The task is to find, among 9 crystals that contain manganese, a crystal with a net spin moment per atom of 1.380 μB, within 0.040 μB. Candidates are calculated one at a time with rSCAN in VASP.

Earlier calculations give the following values of density of states near the Fermi level for the candidates.

| candidate | DOS within 0.2 eV of the Fermi level (states/eV per atom) |
|---|---|
| MnNi2Sb (Heusler) | 0.493 |
| MnAu2 (I4/mmm) | 0.317 |
| MnCo2Pb (Heusler) | 0.568 |
| MnSi (P2_13) | 0.281 |
| MnNi (CsCl type) | 0.533 |
| Mn3GaN (Pm-3m) | 0.638 |
| MnInCo2 (Heusler) | 0.998 |
| MnPd2Sb (Heusler) | 0.339 |
| MnCo2Sn (Heusler) | 0.398 |

Earlier results for crystals that contain manganese show that a higher density of states near the Fermi level mostly comes with a larger net spin moment per atom. This trend guides the choice of candidates. The search starts with Mn3GaN, which gives 2.065 μB. Too high. Moving to a lower density of states near the Fermi level, the next candidate is MnAu2 (0.317 states/eV per atom), with a result of 1.404 μB. The search ends here, since this crystal meets the target within the tolerance.